**Tuning the volume per atom of Sb (R-3m) by strain along [0001] under uniaxial stress**

Using PBE in GPAW 26.7.0, I searched for the strain along [0001] under uniaxial stress at which Sb (R-3m) has a volume per atom of 31.975 Å³, within 0.050 Å³. Only the settings -2.4, -1.2, 0, +1.2 and +2.4 % are open to calculation here.

My first run was at +1.2 %, and the result is 31.772 Å³.

The current value is too low. From physics, stretching a crystal usually gives it more volume. The next setting is therefore +2.4 %, and there the value is 32.007 Å³. This is within the tolerance, so I ended the search here.